## Target band gap of ZnAu2SiS4 (I-42m) and the pressure that yields it

Using GPAW 26.7.0 with LDA, we locate the pressure at which ZnAu2SiS4 (I-42m) reaches a band gap of 0.355 eV to within 0.010 eV. A preceding relaxation with r2SCAN provides the crystal structures used here. The available settings are limited to 0, 2, 4 and 6 GPa.

A first run at 0 GPa gives a value of 0.190 eV. The result at the extreme setting lies below the target, which leaves settings on a single side. Of these, 2 GPa is the next to run, and it returns 0.273 eV. A straight line through the last two runs reaches the target at about 4.0 GPa. The nearest available setting is 4 GPa, which gives 0.352 eV. The result meets the target of 0.355 eV within the tolerance, so the search stops after three runs.